Which of 10 crystals of space group C2 has a band gap of 5.4 eV, within 0.2 eV? The band gap is calculated with HSE06 in VASP, one candidate at a time. The structures were not relaxed with the method used here but were obtained earlier with r2SCAN. Known mean atomic masses of the candidates:

<table>
<tr><th>candidate</th><th>mean atomic mass (u)</th></tr>
<tr><td>Ta3NbP4</td><td>94.96</td></tr>
<tr><td>LaScSi2O7</td><td>32.00</td></tr>
<tr><td>LaYTaNbO8</td><td>52.47</td></tr>
<tr><td>La3YTa2Nb2O16</td><td>54.56</td></tr>
<tr><td>Al2GaInB2Sb6</td><td>82.56</td></tr>
<tr><td>HfWO5</td><td>63.19</td></tr>
<tr><td>AlGa2Ag3Se6</td><td>80.32</td></tr>
<tr><td>AuSnAs</td><td>130.20</td></tr>
<tr><td>Sc6AlGaN8</td><td>29.91</td></tr>
<tr><td>CdCu2SnSe2S2</td><td>72.53</td></tr>
</table>

For crystals of space group C2, earlier results suggest that a higher mean atomic mass usually comes with a smaller band gap, so the choice follows that trend.

The search begins with LaScSi2O7, and the result is 6.6 eV. The result is above the target. The next candidate should have a higher mean atomic mass, and LaYTaNbO8 (mean atomic mass 52.47 u) gives 5.3 eV. Since this value is within the tolerance of the target, the crystal is the one sought, found after two runs.